Finding the biaxial strain in the (010) plane that gives Sc5Al2P7 (C2/m) a desired volume per atom

The question here is at which biaxial strain in the (010) plane the volume per atom of Sc5Al2P7 (C2/m) reaches 17.36 Å³, within 0.06 Å³. Calculations with PET-OMAD-S in UPET 0.3.1 are used to answer it. Calculations are available only at the following settings: -2, -1, 0, +1 and +2 %.

A first calculation at 0 % yields 17.63 Å³. The value so far is too high. Since stretching a crystal usually gives it more volume, the next setting to try is -2 %, which gives 17.04 Å³.

A straight line through the last two runs reaches the target at about -0.9 %. The nearest available setting is -1 %, which gives 17.34 Å³. This is within the tolerance, so the search ends here after three runs.